Question: at which strain along [100] under uniaxial stress does the transverse strain of Ba2ZrTiO6 (P4/mmm) reach -0.24 %, within 0.05 %? Answered by calculations with r2SCAN in the unnamed plane-wave code. Restriction: the setting is limited to -2, -1, +1 and +2 %.

The first run is at -2 % and gives 0.50 %. The value so far is too high. Since a crystal that is stretched in one direction usually shrinks across it, the next setting is +1 %, on the side this indicates. It gives -0.23 %. That meets the target of -0.24 % within the tolerance, so no further run is needed.